The task is to find, among 14 crystals that contain indium, one with a minimum direct gap of 1.688 eV, give or take 0.060 eV. Each candidate is calculated in turn with PBE in SIESTA 5.4.2. The mean nearest-neighbour distance of every candidate is known from previous calculations. Here they are.

<table>
<tr><th>candidate</th><th>mean nearest-neighbour distance (Å)</th></tr>
<tr><td>Y2InN3 (Immm)</td><td>2.418</td></tr>
<tr><td>Al3In2Sb5 (R3m)</td><td>2.737</td></tr>
<tr><td>LuGa2InO6 (P-3m1)</td><td>2.025</td></tr>
<tr><td>CsInSO (Pmm2)</td><td>2.431</td></tr>
<tr><td>Cs2KInI6 (Fm-3m)</td><td>3.263</td></tr>
<tr><td>MgIn2O4 (spinel)</td><td>2.115</td></tr>
<tr><td>ScGa2In3N6 (P3m1)</td><td>2.072</td></tr>
<tr><td>AlGa2InO6 (Cm)</td><td>1.881</td></tr>
<tr><td>Lu2ScInN4 (I-4m2)</td><td>2.313</td></tr>
<tr><td>AlInP2 (R3m)</td><td>2.440</td></tr>
<tr><td>YAlIn2O6 (R3)</td><td>2.036</td></tr>
<tr><td>Ga5In2P7 (R3m)</td><td>2.421</td></tr>
<tr><td>GaInP2 (R3m)</td><td>2.450</td></tr>
<tr><td>YSc2In2N5 (R-3m)</td><td>2.330</td></tr>
</table>

For crystals that contain indium, the mean nearest-neighbour distance and the minimum direct gap tend to move in opposite directions. Earlier results show that a larger mean nearest-neighbour distance mostly means a smaller minimum direct gap. The search follows that hint.

1. First up is ScGa2In3N6, with a result of 0.430 eV.
2. The result is too low. The next pick is AlGa2InO6, with a smaller mean nearest-neighbour distance of 1.881 Å. It returns 2.027 eV.
3. By a linear estimate, the target sits at a mean nearest-neighbour distance of about 1.922 Å. The best match left is LuGa2InO6, whose mean nearest-neighbour distance is 2.025 Å. The calculation gives 1.647 eV.

This crystal matches 1.688 eV closely enough. The search is over.